Finding the pressure that gives Au (fcc) a target melting point

At which pressure does the melting point of Au (fcc) reach 1283 K, within 30 K? We answer this with PBEsol calculations in VASP. Melting points come from a machine-learned potential, with a correction to PBEsol. Only 0, 2.5, 5 and 7.5 GPa can be chosen as settings for a run.

The starting run at 0 GPa comes out at 1064 K. The first run used a setting at one end of the range, and its value came out too low. That leaves only settings on one side, so the next run uses 5 GPa, which gives 1355 K. The target is bracketed by 0 GPa and 5 GPa. A run at 2.5 GPa, between the two, gives 1218 K. Between 2.5 GPa and 5 GPa there is no further setting to try, and neither of them comes within the tolerance of the target, even though 1283 K lies between their results. The closer one is 2.5 GPa, giving 1218 K. Drawing a straight line between the two results, the target is reached at about 3.7 GPa.